The question is which of 13 crystals that contain magnesium reaches a formation energy of -0.920 eV/atom, with a tolerance of 0.100 eV/atom. r2SCAN+D3(BJ) calculations in the unnamed plane-wave code test one candidate at a time. The table lists the volume per atom for each candidate, taken from earlier calculations.

| candidate | volume per atom (Å³) |
|---|---|
| Mg2SiSnO6 (R3) | 9.84 |
| MgSiSe3 (R-3) | 20.86 |
| Mg2TiSiO6 (R3) | 9.36 |
| MgZnH4O4 (C2/m) | 7.86 |
| MgZn2N2 (P-3m1) | 10.69 |
| MgAs2O6 (C2/m) | 12.05 |
| MgCdH4O4 (C2/m) | 8.79 |
| MgSnO3 (Cmcm) | 10.69 |
| CaMgSn2O6 (R3) | 12.11 |
| MgHg4Te4Se (R3m) | 33.33 |
| Mg4Hg2Te3Se3 (P3m1) | 30.15 |
| MgGeP2 (I-42d) | 21.73 |
| Mg2HfSiO6 (R3) | 9.83 |

The choice rests on earlier results for crystals that contain magnesium, in which a larger volume per atom mostly comes with a higher formation energy.

Mg2HfSiO6 comes first. Its formation energy is -3.189 eV/atom. The result is too low. Next is Mg4Hg2Te3Se3, whose volume per atom is larger at 30.15 Å³, and it gives -0.883 eV/atom. It is therefore the crystal that was sought, and no further candidates need checking.